# Tuning the transverse strain of V2Mn2O7 (C2/m) through the strain along [010] under uniaxial stress

Calculations with vdW-DF in SIESTA are used to find the strain along [010] under uniaxial stress at which the transverse strain of V2Mn2O7 (C2/m) comes to −0.9 %, within 0.1 %. The available runs cover -2.4, -1.2, +1.2 and +2.4 % and nothing in between.

At −2.4 %, the first calculation yields 0.9 %. So far the result is too high, and a crystal that is stretched in one direction usually shrinks across it. That points the search toward −1.2 %, where the value becomes 0.5 %.

A linear estimate based on the last two runs lands at about +3.0 %, so the next run uses +2.4 %, the nearest available setting. It gives −0.9 %. With the target reached within the tolerance, no further runs are needed. In total the search took three runs.